## The in-plane stress of Ba2ZnTeO6 (Fm-3m) as the biaxial strain in the (001) plane is varied

In this exercise we ask at which biaxial strain in the (001) plane the in-plane stress of Ba2ZnTeO6 (Fm-3m) reaches -1.7 GPa, within 0.3 GPa. We answer the question with PBEsol calculations in VASP. The calculations in this exercise can only be run at the following settings: -2, -1, +1 and +2 %.

At +2 %, where we start, the calculation gives 2.4 GPa. Since the value is too high and more stretching needs more tensile stress, there is no need to test settings on the other side. The next run, at -1 %, produces -1.7 GPa. The result is within the accepted tolerance, so we can stop.